The aim is to find the share of Li replaced by Na that gives Li2O (antifluorite) a volume per atom of 13.3 Å³, to within 0.3 Å³. Runs with PBEsol in Quantum ESPRESSO 7.5 settle the question. Runs are available only at the following settings: 0, 25, 62.5, 87.5 and 100 %.

The first run, at 0 %, gives 8.0 Å³. Since the first value, taken at one end of the available settings, was too low, the remaining candidates all lie on a single side. Next comes 25 %, and it gives 10.0 Å³. Drawing a straight line through the last two results puts the target near 66 %. The closest setting on offer is 62.5 %, and it gives 12.1 Å³. A linear estimate based on the last two runs suggests 84 %. Since 87.5 % is the nearest setting available, that is where the next run goes. It gives 13.5 Å³. This result is close enough to the target of 13.3 Å³, and the search stops after four runs.